For NbMoTe2Se2 (single layer), the biaxial strain in its plane is sought at which the film height equals 3.980 Å within 0.008 Å. The search uses PBE as implemented in SIESTA. Runs may be carried out at -3, -1.5, 0, +1.5 and +3 %, and at no other settings.

Run one is made at −3 % and gives 4.089 Å. Next is −1.5 %, which gives 4.056 Å. It was chosen because the first run, at an extreme of the range, gave a value above the target, so only one side of the range was left to search. Fitting a straight line to the last two results puts the target at roughly +2.0 %. The closest setting that can be used is +1.5 %, and it gives 3.976 Å. The target is reached to within tolerance, and the search ends.